This section searches 11 crystals with the antifluorite structure for one whose density equals 2.45 g/cm³, allowing a deviation of 0.20 g/cm³. Each candidate is calculated separately in UPET with PET-OMat-S. For all candidates, the mean atomic mass is known in advance and is given below.

<table>
<tr><th>candidate</th><th>mean atomic mass (u)</th></tr>
<tr><td>Na2Se</td><td>42</td></tr>
<tr><td>Na2Te</td><td>58</td></tr>
<tr><td>Zn2Pt</td><td>109</td></tr>
<tr><td>Zn2Ge</td><td>68</td></tr>
<tr><td>K2O</td><td>31</td></tr>
<tr><td>Cu2Ru</td><td>76</td></tr>
<tr><td>Li2Sn</td><td>44</td></tr>
<tr><td>Be2B</td><td>10</td></tr>
<tr><td>Mg2Pt</td><td>81</td></tr>
<tr><td>Al2W</td><td>79</td></tr>
<tr><td>Co2Ru</td><td>73</td></tr>
</table>

Among crystals with the antifluorite structure, a higher mean atomic mass has generally been found to accompany a higher density in earlier results. The selection of candidates is guided accordingly.

The calculation for Cu2Ru, taken first, gives 8.08 g/cm³.

To lower the result, a candidate with a lower mean atomic mass is selected, namely K2O (31 u). It yields 2.29 g/cm³.

As this value is within the tolerance of the target, the search is concluded, and this crystal is the one sought.